Goal: an in-plane stress of 2.986 GPa for Fe2Co2N (P4/mmm), within 0.600 GPa, by choosing the biaxial strain in the (001) plane. Method: PBE, run in Quantum ESPRESSO. Only the settings -1.6, -0.8, +0.8 and +1.6 % are open to us.

First run: at +1.6 %, the result is 5.672 GPa. At this point the value is too high. A known fact helps here: more stretching needs more tensile stress. It points the search toward −0.8 %. The value for −0.8 % is −3.230 GPa. The last two runs define a straight line. That line hits the target at roughly +0.88 %. The run at +0.8 %, the nearest setting, gives 2.954 GPa. This falls within the tolerance. No further runs are needed.